## Search for the pressure that sets the mean nearest-neighbour distance of InAs (zinc blende)

For InAs (zinc blende), the pressure is sought at which the mean nearest-neighbour distance equals 2.58 Å to within 0.01 Å. Each run uses LDA in CP2K. Calculations are available only at 0, 1.5, 3 and 4.5 GPa.

The search begins at 0 GPa, with a result of 2.62 Å. It is known that pressure usually brings the atoms closer together. With the value so far too high, the search moves to 1.5 GPa, which yields 2.60 Å. A linear estimate from the last two runs places the target near 3.0 GPa. The closest setting that can be run is 3 GPa, and it gives 2.58 Å. The result lies within the tolerance, so the search stops here.